### Finding the share of Ga replaced by Al at which GaSb (zinc blende) reaches a target lattice parameter a

The aim is to find the share of Ga replaced by Al at which GaSb (zinc blende) has a lattice parameter a of 6.1404 Å, within 0.0020 Å. Each run is a PBEsol calculation in Quantum ESPRESSO. Calculations are limited to 0, 25, 50, 75 and 100 %.

The first run, at 50 %, gives 6.1307 Å. Since one run cannot show the direction, and the value is below the target, the next run is at 0 %. It yields 6.1067 Å. The last two results, joined by a straight line, reach the target at about 70 %. At 75 %, the nearest available setting, the result is 6.1409 Å. This matches the target within tolerance. Three runs in total.